Finding the share of Te replaced by Se at which ZnCu2GeTe4 (I-4) reaches a target mean nearest-neighbour distance

The aim is the share of Te replaced by Se at which ZnCu2GeTe4 (I-4) has a mean nearest-neighbour distance of 2.46 Å, to within 0.01 Å. Calculations use PBEsol in GPAW. The choice is limited to 0, 25, 50, 75 and 100 %, since calculations are possible at these settings and at no others.

The search begins at 100 %, with a result of 2.39 Å. The first run used the setting at one end of the range, and its result was too low. Only settings on one side remain, so the next run used 75 %, which gave 2.41 Å. The step helped but fell short. Further on, at 50 %, the result is 2.44 Å. The last two runs, joined by a straight line, point to about 33 %. At 25 %, the nearest available setting, the result is 2.46 Å. That result is within the tolerance, and the search stops after four runs.

Taken together, the runs form the sequence shown in the table below, from first to last.

```
share replaced (%)  mean nearest-neighbour distance (Å)
100                                                2.39
75                                                 2.41
50                                                 2.44
25                                                 2.46
```